Screening crystals of space group I4/m that contain oxygen for a target minimum direct gap

This search looks among 12 crystals of space group I4/m that contain oxygen for a minimum direct gap of 3.5 eV within 0.1 eV. Candidates are taken one by one, and each is calculated with PBEsol in VASP.

For each candidate, the formation energy is available from earlier calculations:

```json
[
  {"candidate": "Ca2TaInO6", "formation energy (eV/atom)": -2.74},
  {"candidate": "HfSnO3", "formation energy (eV/atom)": -2.58},
  {"candidate": "Ca2ZrHfO6", "formation energy (eV/atom)": -3.41},
  {"candidate": "Sc2ZnGeO6", "formation energy (eV/atom)": -2.34},
  {"candidate": "Ba2HfPbO6", "formation energy (eV/atom)": -2.67},
  {"candidate": "Sr2ZrHfO6", "formation energy (eV/atom)": -3.46},
  {"candidate": "Ca2NbBiO6", "formation energy (eV/atom)": -2.48},
  {"candidate": "Mg2ZrHfO6", "formation energy (eV/atom)": -2.92},
  {"candidate": "Ca2LaTaO6", "formation energy (eV/atom)": -3.08},
  {"candidate": "Sr2HfTiO6", "formation energy (eV/atom)": -3.39},
  {"candidate": "Sr2PtTeO6", "formation energy (eV/atom)": -1.77},
  {"candidate": "TiSnPb2O6", "formation energy (eV/atom)": -1.95}
]
```

The choice is guided by earlier results for crystals of space group I4/m that contain oxygen, in which a higher formation energy mostly goes with a smaller minimum direct gap.

1. The first candidate is Ba2HfPbO6, and its minimum direct gap comes out as 2.3 eV.
2. Because the last result is too low, the next choice is Ca2ZrHfO6, a crystal with a lower formation energy (-3.41 eV/atom). It gives 3.9 eV.
3. We next take Ca2LaTaO6, whose formation energy of -3.08 eV/atom is closest to the linear estimate of -3.23 eV/atom from the last two results. It gives 3.6 eV.

That is within the tolerance, so the search ends with this crystal.